# Finding the pressure that gives Nb2C (CdI2 type) the wanted lattice parameter c

Goal: find the pressure at which the lattice parameter c of Nb2C (CdI2 type) is 4.8985 Å, give or take 0.0040 Å. The calculations are done with PBEsol in GPAW 26.7.0. Only a fixed set of settings is available for runs, namely 0, 3, 6 and 12 GPa.

We start at 0 GPa and get 4.9388 Å.

Given that pressure usually shortens the lattice parameters, and with the last value too high, the search moves on to 3 GPa. That run gives 4.9176 Å.

A straight line through the last two runs reaches the target at about 5.7 GPa. The nearest available setting is 6 GPa, which gives 4.8976 Å.

The target of 4.8985 Å is met within the tolerance, and the search ends here.

Here are all the runs described above, in the order we did them:

| pressure (GPa) | c (Å) |
|---|---|
| 0 | 4.9388 |
| 3 | 4.9176 |
| 6 | 4.8976 |